Using LDA in SIESTA, we vary the pressure for AuSbAsCl (P3m1) until its mean nearest-neighbour distance comes to 2.713 Å, within 0.002 Å. Only the settings 0, 2, 4 and 6 GPa are available for runs.

The first run, at 4 GPa, gives 2.684 Å. Our value is too low. It is known that pressure usually brings the atoms closer together. Following that, we try 2 GPa and obtain 2.698 Å. A linear estimate from the last two runs puts the target near −0.1 GPa. We run at 0 GPa, the closest setting available, and get 2.714 Å. The result lies within the tolerance, and the search is done after three runs.